In this example we ask which of 13 crystals of space group I-4m2 has an effective hole mass of 0.415 mₑ, within 0.030 mₑ. The effective hole mass is calculated for one candidate at a time, using PBEsol in Quantum ESPRESSO 7.5. Before we begin, it is helpful to see the band gap of each candidate. The values in the table come from earlier calculations.

| candidate | band gap (eV) |
|---|---|
| MgCd2S3 | 1.612 |
| Mg5SeS4 | 2.847 |
| Al2Ga3As5 | 0.914 |
| AlGa2AsP2 | 1.334 |
| Cd5TeSe4 | 0.339 |
| Al2Ga5InN8 | 1.710 |
| Al3P2N | 0.795 |
| Al3Sb2P | 0.794 |
| AlB2AsP2 | 0.443 |
| ScNbSi2O8 | 2.970 |
| Ga2In3P5 | 0.841 |
| MgCd4Se5 | 0.781 |
| Al3Sb2As | 0.892 |

Among crystals of space group I-4m2, a larger band gap has mostly gone together with a larger effective hole mass in earlier results. This helps us decide which candidate to try next.

Our starting candidate is Ga2In3P5, whose effective hole mass is found to be 0.155 mₑ.

This is too low, so we next choose a crystal with a larger band gap: AlGa2AsP2, whose band gap is 1.334 eV. It gives 0.210 mₑ.

We are below the target, so we look for a larger band gap. The choice falls on MgCd2S3, with 1.612 eV, which gives 0.409 mₑ.

This is the crystal we were looking for, and the search ends here after three runs.